For ZnSnSeS (single layer), the question is which strain along the line at right angles to a shortest lattice vector under uniaxial stress gives a minimum direct gap of 0.80 eV, with a tolerance of 0.01 eV. The runs use PW91 in GPAW 26.7.0. The calculations start from structures that had already been relaxed with PBEsol. Calculations are available only at -2, -1, 0, +1 and +2 %.

A first run at 0 % yields 0.73 eV.

Too low so far. A second run at +1 % is needed to see which way to go, and it gives 0.80 eV. That is close enough to the target of 0.80 eV, and the search stops here.